I want the shear strain between [11-20] and [0001] that brings the mean nearest-neighbour distance of SnSe2 (CdI2 type) to 2.7089 Å, within 0.0004 Å, and I find it through r2SCAN+D3(BJ) calculations in the unnamed code. Runs are possible at 0, +1.12, +2.25 and +3.38 %, and at no settings outside this list.

The first run, at +2.25 %, gives 2.7063 Å. This is too low. To learn which way to move, I run a second point at +3.38 %, which gives 2.7035 Å.

Drawing a straight line through the last two points, I expect the target at about +1.2 %. The run at +1.12 %, the nearest setting, gives 2.7090 Å. That is within the tolerance, so the search stops here.